# Which of the chlorine-doped crystals has the wanted substitution energy?

Here it is shown how one of 13 chlorine-doped crystals can be found with a substitution energy within 0.2 eV of 4.8 eV. Each calculation is made with MACE-MPA-0 in MACE 0.3.16 and covers a single candidate.

For each candidate, the distance to the site's neighbours has been calculated before. The values are as follows.

| candidate | crystal structure | defect | mean distance to neighbours (Å) |
|---|---|---|---|
| Cd4Te3Se | Pmm2 | Cl-doped, cell of 32 atoms | 2.95 |
| YB2C2 | P4/mbm | Cl-doped, cell of 30 atoms | 2.23 |
| MgCdTe2 | P3m1 | Cl-doped, cell of 36 atoms | 3.02 |
| TiO2 | P4_2/mnm | Cl-doped, cell of 24 atoms | 2.40 |
| GeS | – | Cl-doped, sheet, cell of 32 atoms | 2.77 |
| Cd2HgTeS2 | P3m1 | Cl-doped, cell of 24 atoms | 3.00 |
| Ti3CN2 | P-3m1 | Cl-doped, cell of 24 atoms | 2.37 |
| TiPtTe2Se2 | – | Cl-doped, sheet, cell of 24 atoms | 2.61 |
| Cd3Hg3Se4S2 | P3m1 | Cl-doped, cell of 36 atoms | 3.01 |
| Ge | P6_3/mmc | Cl-doped, cell of 72 atoms | 2.77 |
| In2CO | P3m1 | Cl-doped, cell of 36 atoms | 2.66 |
| CsLaS2 | R-3m | Cl-doped, cell of 28 atoms | 3.14 |
| SrGa2Te2Se2 | Cccm | Cl-doped, cell of 28 atoms | 2.99 |

From earlier results it is known that, for chlorine-doped crystals, the substitution energy is mostly lower when the distance to the site's neighbours is larger. This rule, which is limited to chlorine-doped crystals, is followed here.

1. A value of 1.8 eV is obtained for Cl-doped In2CO, the first candidate.
2. The result lies below the target. For this reason Cl-doped YB2C2 is taken next, as its distance to the site's neighbours is smaller (2.23 Å). A value of 4.8 eV is obtained.

This crystal is therefore the one that was looked for, and the search is complete.